Finding the pressure that gives MgAlInO4 (R3m) a chosen band gap

Runs in VASP with PBE are used to find the pressure at which the band gap of MgAlInO4 (R3m) comes to 2.462 eV, to within 0.009 eV. No setting other than 0, 1.5, 3 and 4.5 GPa can be run.

Starting at 3 GPa, the value comes out at 2.587 eV. That is too high, and one run does not show which way to go. A second run at 1.5 GPa gives 2.528 eV. A straight line through the two latest points meets the target at roughly −0.2 GPa. Next is 0 GPa, the nearest available, giving 2.467 eV. The result is within the tolerance. The search is complete after three runs.